Problem: determine the share of Al replaced by Mn that gives AlNi (CsCl type) a net spin moment per atom of 1.077 μB ± 0.080 μB. Method: WC, as run in FLEUR MaX-R8.1. The structures used here come from an earlier relaxation with PBEsol. Only the settings 25, 50, 75 and 100 % can be computed.

We begin at 25 %, which yields 0.481 μB.

Since the first run sat at the end of the available range and fell short of the target, the remaining candidates all lie on one side. 50 % is taken next and yields 1.047 μB. This meets the target of 1.077 μB within the tolerance. The search is complete.